At what biaxial strain in the (100) plane does the minimum direct gap of Zr3HfO8 (Pmm2) reach 4.763 eV, to within 0.004 eV? This is answered with a series of r2SCAN calculations in VASP 6.6.1. The workflow supports runs at the following settings only: 0, +0.8, +1.6 and +2.4 %.

The search begins with a run at 0 %. The result is 4.787 eV. The first run used a setting at the end of the available range, and its result was too high. Only settings on one side therefore remain, and the next to try is +1.6 %, which gives 4.733 eV. A straight line through the last two runs reaches the target at about +0.71 %. The nearest available setting is +0.8 %, which gives 4.760 eV. This lies within the tolerance, so the search ends.